Calculations with PBE in VASP are used to find the pressure at which the density of In2Ag9Au (Cmmm) comes to 10.7 g/cm³, within 0.1 g/cm³. The choice is limited to 0, 3, 6 and 12 GPa, since these are the only settings at which runs can be made.

The search starts at 12 GPa, with a result of 11.5 g/cm³. It is known that pressure raises the density. As the value obtained so far is too high, the search moves to 3 GPa, and the result there is 10.7 g/cm³. This meets the target of 10.7 g/cm³ within the tolerance, and no further runs are needed.